**Matching a set lattice parameter c within crystals of space group Cmmm**

One candidate at a time, calculations with BLYP in Quantum ESPRESSO determine the lattice parameter c until one of 8 crystals of space group Cmmm gives 3.21 Å within 0.01 Å.

For every candidate, the mean atomic mass is already known and appears in the table.

| candidate | mean atomic mass (u) |
|---|---|
| TiGeO4 | 30.7 |
| Ta3AlC4 | 77.2 |
| SnSiO4 | 35.1 |
| SiGeO4 | 27.5 |
| HfSiO4 | 45.1 |
| ZrSiO4 | 30.6 |
| Ta3NbC4 | 85.5 |
| TiTa3C4 | 79.8 |

Among crystals of space group Cmmm, a higher mean atomic mass mostly goes with a larger lattice parameter c, according to earlier results. The search uses this to choose candidates.

1. The first result, for SiGeO4, is 2.82 Å.
2. That is too low, so the next candidate has a higher mean atomic mass: Ta3NbC4, with a mean atomic mass of 85.5 u. It gives 3.21 Å.

This crystal meets the target of 3.21 Å, so no further candidate follows.